Matching a set maximum lasting d-shell moment within a group of crystals of four elements

This search covers 15 crystals of four elements. The goal is a maximum lasting d-shell moment of 2.741 μB, within 0.100 μB. Candidates are calculated one at a time with PBEsol+DMFT in w2dynamics. The structures used here come from an earlier relaxation with PBEsol. The calculations assume a paramagnet at 600 K.

The maximum instantaneous d-shell moment of each candidate was calculated earlier. The next table gives these values.

| candidate | structure | max. instantaneous moment of a d shell (μB) |
|---|---|---|
| ZnFe2Co4Si | P4/mmm | 2.7 |
| TiTaNbN3 | Amm2 | 1.6 |
| MnFeCo2Ni | Fmm2 | 2.6 |
| Zr2HfNbS8 | C222 | 1.7 |
| Mn4Fe7RhSi4 | P-43m | 3.1 |
| TiZnGaIr | F-43m | 1.6 |
| InCo4Sn2Sb | I4/mmm | 1.3 |
| Li2CdCo6Si3 | Cmmm | 1.3 |
| GaFe2AgTe4 | Aem2 | 2.9 |
| Ba2SrRuS6 | R-3 | 2.0 |
| La2MnCoO6 | R-3 | 3.2 |
| SrNiWAs2 | I-4m2 | 1.0 |
| Mn4Co2SiGe | P-4m2 | 3.1 |
| CaCoNiGe2 | I-4m2 | 1.4 |
| TiMnCo4Sn2 | P4/nmm | 3.7 |

We know something about crystals of four elements from earlier results. Their maximum instantaneous d-shell moment and maximum lasting d-shell moment mostly rise together. So a candidate with a larger maximum instantaneous d-shell moment likely has a larger maximum lasting d-shell moment. The first calculation is for SrNiWAs2. It gives 0.053 μB. The last result is too low. We therefore try ZnFe2Co4Si, whose maximum instantaneous d-shell moment of 2.7 μB is larger. This gives 2.534 μB. Draw a straight line through the last two points. It meets the target at a maximum instantaneous d-shell moment of about 2.8 μB. We take GaFe2AgTe4, with 2.9 μB, which gives 2.719 μB. The result is close enough to the target. This crystal is the answer.